### Finding the strain along [010] under uniaxial stress that gives ZrHfNb2O8 (P2/m) a target density

This search looks for the strain along [010] under uniaxial stress that brings the density of ZrHfNb2O8 (P2/m) to 7.74 g/cm³ within 0.01 g/cm³, using UPET with PET-OMAD-S. The settings available for a run are -1.5, 0, +1.5 and +3 %, and nothing in between.

We start at 0 % and get 7.77 g/cm³. Running +1.5 % next gives 7.74 g/cm³. This setting was chosen because the value was too high and stretching a crystal usually lowers its density. That is close enough to 7.74 g/cm³, and the search ends after two runs.